Search for the biaxial strain in the (110) plane that brings the minimum direct gap of CdGeP2 (I-42d) to 2.23 eV, within 0.01 eV, using HISS calculations in the unnamed plane-wave code. We are restricted to -3, -2, -1 and 0 %. Any other setting cannot be run.

At 0 % the result is 2.25 eV.

An end setting was used first and its value is too high. Only one side is left to search, and -1 % comes next, with 2.18 eV.

Neither -1 % nor 0 % is within tolerance, though the target (2.23 eV) lies between their results and the two are neighbouring settings. The closer of the two is 0 %, with 2.25 eV. By straight-line interpolation the target would be reached near -0.3 %.